This example searches among 9 films that contain scandium. The goal is an ionisation energy of 7.859 eV, within 0.100 eV. Each run calculates one candidate with HSEsol in VASP. All structures were first relaxed. This was done with r2SCAN. From earlier calculations, each candidate has a known band gap. The table gives them.

| candidate | crystal structure | film | band gap (eV) |
|---|---|---|---|
| ScInO3(0001) | R-3 | 9.6 Å | 4.4 |
| ScGaO3(001) | Pnma | 10.0 Å | 4.4 |
| Sc2HfGeO7(010) | Cm | 13.2 Å | 5.5 |
| YSc2InN4(100) | I4/mmm | 11.6 Å | 1.9 |
| Y2ScAlO6(11-20) | P-6m2 | 5.3 Å | 4.3 |
| ScIn2N3(100) | Cmc2_1 | 16.0 Å | 2.2 |
| Sc2GeTe4(100) | I-4m2 | 8.7 Å | 1.1 |
| ScAl2InN4(11-20) | P3m1 | 8.3 Å | 2.5 |
| Sc5GaN6(010) | C2/m | 14.1 Å | 1.5 |

Earlier results for films that contain scandium show that those with a larger band gap mostly have a higher ionisation energy. We use this to choose the next candidate.

The search begins with Sc2GeTe4(100), which gives 5.111 eV.

The value falls short of the target. Next is ScInO3(0001), with a larger band gap, namely 4.4 eV. The calculation gives 7.394 eV.

The last two results define a straight line. On it, the target falls at a band gap of about 5.1 eV. Sc2HfGeO7(010) comes closest, with 5.5 eV, and gives 7.803 eV.

So this is the crystal we wanted. The search took three runs.